The strain normal to the plane of HfSiC2 (P-4m2) depends on the biaxial strain in the (001) plane. Target: 1.038 %, tolerance 0.200 %. Each run is a PBEsol calculation in Quantum ESPRESSO. We can run at -2, -1, +1 and +2 % and at no other setting.

Start at +2 %. Result: -2.050 %. The last result was too low. The next step follows because a crystal that is stretched in a plane usually gets thinner across it. It is +1 %, which gives -0.958 %.

By a straight line through the last two results, the target lies at about -0.8 %. Closest setting: -1 %. It gives 0.910 %. This is within the tolerance. The search ends after three runs.

Run log, in chronological order:

| strain (%) | normal strain (%) |
|---|---|
| 2 | -2.050 |
| 1 | -0.958 |
| -1 | 0.910 |